Adjusting pressure to reach a target minimum direct gap for HfTi2O6 (C222)

This section determines the pressure for which the minimum direct gap of HfTi2O6 (C222) is 3.739 eV within 0.008 eV. All runs use PBEsol in GPAW 26.7.0. The geometries were taken from earlier relaxations with PBE. Runs are available at 0, 1, 2 and 4 GPa and at no intermediate or further settings.

The first run, at 0 GPa, gives 3.648 eV. With the first run at the edge of the range giving too low a value, the search could only move in one direction. 1 GPa was therefore used next and gave 3.707 eV. A straight line through the last two runs reaches the target at about 1.5 GPa. The nearest available setting is 2 GPa, which gives 3.745 eV. This is sufficiently close to the target of 3.739 eV, so the search ends after three runs.